To identify the strain along [0001] under uniaxial stress giving a density of 11.071 g/cm³ (tolerance 0.009 g/cm³) for ZrHf3C4 (R-3m), we performed PBE calculations in VASP 6.6.1 at several settings. Runs are available at -2.25, -1.5, -0.75 and 0 % and at no other settings.

At -0.75 %, the calculated value is 11.098 g/cm³. Given that stretching a crystal usually lowers its density, and that the value found so far is too high, the search continues at 0 %. The result there is 11.051 g/cm³. Neither -0.75 % nor 0 %, which are neighbours among the available settings, gives a result within the tolerance, although the target of 11.071 g/cm³ lies between the two. The closer is 0 %, at 11.051 g/cm³. A straight-line estimate between the two results places the target at approximately -0.32 %.